### Finding the share of N replaced by As that gives AlN (wurtzite) a chosen transverse speed of sound

The task is to find the share of N replaced by As that brings the transverse speed of sound of AlN (wurtzite) to 3.87 km/s, within 0.10 km/s. Each run is an r2SCAN calculation in VASP. Only the settings 0, 16.7, 66.7, 83.3 and 100 % are open to us.

We begin at 83.3 %. The result is 3.65 km/s. Too low so far. We cannot yet tell which way to move. The second run, at 66.7 %, yields 3.93 km/s. This meets the target within the tolerance. The search took two runs. Exactly 3.87 km/s would correspond to about 70.3 %, interpolated between the runs.